## Screening crystals of two elements for a given maximum zone-centre phonon frequency without LO shift

Which of these 12 crystals of two elements comes to a maximum zone-centre phonon frequency without LO shift of 436.8 cm⁻¹, within 20.0 cm⁻¹? Each is calculated in turn with PBE+D3(BJ) using the unnamed plane-wave code. Known from earlier work, the mean nearest-neighbour distance of each candidate is shown below.

```
candidate    structure  mean nearest-neighbour distance (Å)
PdRu3       Cu3Au type                                2.688
NbF5              I4/m                                1.901
InAs       zinc blende                                2.646
Nb2O5           P2_1/m                                1.843
TiCl4             C2/c                                2.256
InTe             P-6m2                                2.824
Sb2Se3            R-3m                                2.836
MgO             P4/nmm                                1.989
VTe2         CdI2 type                                2.676
InS                R3m                                2.534
HfS2         CdI2 type                                2.541
TaF5              I4/m                                1.907
```

The choice of candidate follows a pattern seen earlier for crystals of two elements. Where the mean nearest-neighbour distance is larger, the maximum zone-centre phonon frequency without LO shift is mostly lower.

For Nb2O5, calculated first, the result is 971.2 cm⁻¹. The last value is too high. A larger mean nearest-neighbour distance points to VTe2, at 2.676 Å, which gives 290.7 cm⁻¹. Based on a straight line through the last two values, the target lies at a mean nearest-neighbour distance of approximately 2.497 Å. The closest candidate not yet calculated is InS, at 2.534 Å, and its result is 288.1 cm⁻¹. For InS the value went the wrong way, although the rule of thumb suggested otherwise. The mean nearest-neighbour distance alone does not decide the outcome. Since the value falls short of the target, TiCl4 follows, with a smaller mean nearest-neighbour distance of 2.256 Å. It yields 441.7 cm⁻¹. That settles the search: this crystal is the one wanted.